Among 10 films with (11-20) faces, one with an ionisation energy of 5.56 eV (tolerance 0.04 eV) is sought. Each candidate is calculated in turn at the LDA level in VASP. Values of band gap for each candidate, from earlier calculations, are listed below.

```
candidate           crystal structure                    film  band gap (eV)
Al2Ga2InAs5(11-20)                R3m                   4.0 Å            1.6
InAgAsI(11-20)                    R3m                   6.5 Å            0.9
AlInAsP(11-20)                    R3m                   4.0 Å            1.8
Al2Ga2As3P(11-20)                 R3m                   7.9 Å            1.0
Al2AsP(11-20)                     R3m                   9.9 Å            0.8
ZnS(11-20)                        R3m                   5.6 Å            2.7
MgSnSeS(11-20)                    R3m                   5.9 Å            1.6
Ga4SbAsP2(11-20)                    –  8 Å, As at the surface            0.9
MgSnO3(11-20)                     R-3                   5.2 Å            2.0
GaAuTe2(11-20)                   P3m1                   8.8 Å            0.8
```

The selection uses a trend from earlier results for films with (11-20) faces: where the band gap is larger, the ionisation energy is mostly higher.

Starting with Al2Ga2As3P(11-20), the result is 5.44 eV. Below target. Next is Al2Ga2InAs5(11-20), with a larger band gap (1.6 eV). Result: 5.54 eV. This is the required crystal. The search is complete after two runs.